At which thickness of a film with (10-10) faces does the band gap of CdS (wurtzite) reach 2.00 eV, give or take 0.02 eV? Calculations with r2SCAN in the unnamed code can answer that. The structures themselves were not relaxed in these calculations. That step had been done earlier with PBE. Only 7.3, 10.9, 14.5 and 18.1 Å are available as settings for the runs.

The search opens at 18.1 Å, with a result of 1.68 eV. The opening run sat at one end of the range of settings, and its value was too low. With only one direction left to explore, we move to 14.5 Å, which produces 1.74 eV.

This is closer, but not there yet. The next run goes further, to 10.9 Å, and gives 1.83 eV. The step was in the right direction but too short, so we go on to 7.3 Å and get 1.99 eV. This is close enough to the target of 2.00 eV, and the search stops.